Find the biaxial strain in the (0001) plane for which the volume per atom of Al2BP3 (P3m1) equals 17.14 Å³, within 0.03 Å³. The calculations use PET-OMat-S and run in UPET 0.3.1. A calculation is possible at -2.4, -1.6, -0.8 and 0 %, but at no other setting.

First, a run at −1.6 %. This gives 17.36 Å³. We have a value that is too high. It is known that stretching a crystal usually gives it more volume. This points to −2.4 % as the next setting. That run gives 17.15 Å³. At −2.4 % we get 17.15 Å³. This is close enough to 17.14 Å³. In total we made two runs.